We look for an elastic constant C33 of 200.5 GPa, within 10.0 GPa, among 11 crystals that contain bismuth. Each candidate gets its own SevenNet-0+D3(BJ) calculation in SevenNet.

Below are the candidates with their formation energy, taken from earlier calculations.

```
candidate    structure  formation energy (eV/atom)
NaSn2BiO6       P4/mmm                       −1.57
NaZr2BiO6       P4/mmm                       −2.51
GaInBi2O6        P-6m2                       −1.51
GaTlBi2O6        P-6m2                       −1.27
Bi2TeSe           P3m1                       −0.29
Bi4Sb2Te5Se       P3m1                       −0.22
Sc3BiO6             R3                       −3.06
In2BiAs          P-4m2                        0.00
In3BiO6             R3                       −1.57
NaLiBi2O6          R32                       −1.24
LaGa2BiO6           R3                       −2.21
```

For crystals that contain bismuth, formation energy and elastic constant C33 mostly move in opposite directions in earlier results. A higher formation energy thus points to a lower elastic constant C33. This rule is limited to crystals that contain bismuth. The search begins with NaLiBi2O6. The result is 123.9 GPa. The value falls short. A lower formation energy should help, so LaGa2BiO6 (−2.21 eV/atom) is next. It gives 197.9 GPa. Its result meets the target of 200.5 GPa. This crystal is the answer.